For Zr2NCl (P-6m2), the aim is a Fermi velocity of 4.189 ×10⁵ m/s within 0.030 ×10⁵ m/s, reached by varying the biaxial strain in the (0001) plane. The runs use PBE in PySCF 2.15.1. Calculations are available only at the settings -1.2, 0, +1.2 and +2.4 %.

A first calculation at 0 % yields 3.985 ×10⁵ m/s.

The value is below the target, but one result cannot show how the setting should change. A second run at -1.2 % gives 4.184 ×10⁵ m/s.

The target of 4.189 ×10⁵ m/s is thereby met within the tolerance, and the search ends after two runs.